# Finding the pressure that gives YAs (rock salt) a chosen lattice parameter a

Let me now determine at which pressure the lattice parameter a of YAs (rock salt) equals 5.71 Å to within 0.01 Å. I calculate it with PBE, running GPAW. Runs are possible at 0, 1.5, 3 and 4.5 GPa, and at no other settings.

Starting at 0 GPa, I find 5.82 Å. So far the result is too high, and I know that pressure usually shortens the lattice parameters. That points me to 1.5 GPa. It gives 5.78 Å. The linear estimate from the last two runs is about 4.1 GPa. The nearest setting I can use is 4.5 GPa, and there I obtain 5.72 Å. The result lies within the tolerance of the target, so I am done after three runs.